# Search among crystals that contain selenium for a target effective electron mass

Which of 10 crystals that contain selenium has an effective electron mass of 0.205 mₑ, within 0.003 mₑ? The effective electron mass is calculated with PBE+D3(BJ) in SIESTA 5.4.2, one candidate at a time.

From earlier calculations, the band gap is known for each candidate. The values are:

| candidate | structure | band gap (eV) |
|---|---|---|
| Al2Ga9InSe12 | P31m | 1.056 |
| Ga4TeSe3 | Cm | 0.531 |
| Cd6Te4SeS | C222 | 0.667 |
| AlGa4In3Se8 | P3m1 | 0.670 |
| Mg6Te4SeS | C222 | 2.307 |
| HgPbTeSe | P3m1 | 0.380 |
| AlGaIn2Se2S2 | Pm | 1.071 |
| Mg4CdSe5 | R3m | 1.818 |
| AlGaInSe2S | Cm | 1.142 |
| Al3GaIn4Se4S4 | Pm | 1.156 |

Among crystals that contain selenium, a larger band gap has mostly gone with a larger effective electron mass in earlier results. The search uses this as a guide.

First, AlGaIn2Se2S2 is calculated. Result: 0.153 mₑ.

This is too low, so the next candidate has a larger band gap: Mg4CdSe5, with 1.818 eV. It gives 0.167 mₑ.

Too low. A crystal with a larger band gap is chosen, Mg6Te4SeS (2.307 eV), and gives 0.206 mₑ.

With this result inside the tolerance, the crystal is identified and the search is complete after three runs.